The task is to find the biaxial strain in the (001) plane at which CrPO4 (Cmcm) has a density of 3.909 g/cm³, to within 0.010 g/cm³. The answer is sought through MACE-MPA-0 calculations in MACE. The available runs are limited to the settings -3, -1.5, 0, +1.5 and +3 %.

The initial run is made at 0 % and gives 3.760 g/cm³. The value so far is too low. Since stretching a crystal usually lowers its density, the next setting is -1.5 %, which gives 3.830 g/cm³. Linear estimation from the last two runs suggests -3.2 %. Taking the nearest available setting, -3 %, one obtains 3.902 g/cm³. The result meets the target within the tolerance, and the search stops here, after three runs.